### Screening crystals that contain nickel for Fermi velocity

Among 15 crystals that contain nickel, one with a Fermi velocity of 3.937 ×10⁵ m/s, to within 0.200 ×10⁵ m/s, is sought. Each candidate is calculated in turn with WC in Quantum ESPRESSO 7.5. The following values of volume per atom come from earlier calculations on the candidates.

```
candidate     structure  volume per atom (Å³)
AlCoNiIr          F-43m                  12.1
FeNi2         CdI2 type                  10.7
NiTe2         CdI2 type                  22.1
MnNi2Sn         Heusler                  13.4
MnNiSb     half-Heusler                  16.5
Ni2Pd         CdI2 type                  12.1
LaNiC2             Amm2                  13.6
Ni2Pt         CdI2 type                  12.4
AlNi          CsCl type                  11.7
CoNiPtRu           Pmmm                  12.5
NiCu             P4/mmm                  10.8
MgNi2Sn         Heusler                  14.3
NiIrRu2            P3m1                  13.0
CoNi             P4/mmm                  10.4
MnCoNiRu           Pmmm                  11.3
```

Earlier results for crystals that contain nickel show that those with a larger volume per atom mostly have a higher Fermi velocity. This trend guided the choice of candidates.

First, FeNi2 is calculated: 3.604 ×10⁵ m/s. With the value too low, the next candidate is MnCoNiRu, with a larger volume per atom (11.3 Å³). It yields 2.589 ×10⁵ m/s. Against expectation, MnCoNiRu gives a value further from the target. The volume per atom is not the whole story, and further candidates follow. Since the value is below the target, MnNi2Sn is chosen for its larger volume per atom of 13.4 Å³. Its result is 4.587 ×10⁵ m/s. A linear estimate from the last two results gives a volume per atom of about 12.7 Å³. Of the remaining candidates, CoNiPtRu (12.5 Å³) is closest. It yields 2.676 ×10⁵ m/s. Linear estimation places the target at a volume per atom near 13.1 Å³. Among the candidates left, NiIrRu2 lies nearest, at 13.0 Å³, and its result is 3.951 ×10⁵ m/s. This crystal satisfies the target, and no further candidates are needed.